Using PBEsol+D3 in GPAW 26.7.0, candidates from 11 crystals of space group R-3m are calculated in turn to find a band gap of 1.30 eV, within 0.10 eV.

Earlier calculations give the mean nearest-neighbour distance of every candidate:

```
candidate  mean nearest-neighbour distance (Å)
ZnGeN2                                  2.0673
Sb2Te3                                  3.0129
NaClF2                                  1.9625
Bi2Se3                                  2.8840
RbClF2                                  2.1083
GaS                                     2.3400
Al3GaH12                                1.7229
GaIn3H12                                1.8438
Sb                                      2.9127
KClF2                                   2.0800
Bi2S3                                   2.7607
```

For crystals of space group R-3m, earlier calculations found a smaller band gap mostly where the mean nearest-neighbour distance is larger. The next candidate is picked on that basis. Starting with Sb: 0.00 eV. That is below the target, so the next candidate should have a smaller mean nearest-neighbour distance: GaS, whose mean nearest-neighbour distance is 2.3400 Å. It gives 1.36 eV. GaS meets the target with 1.36 eV, after two runs.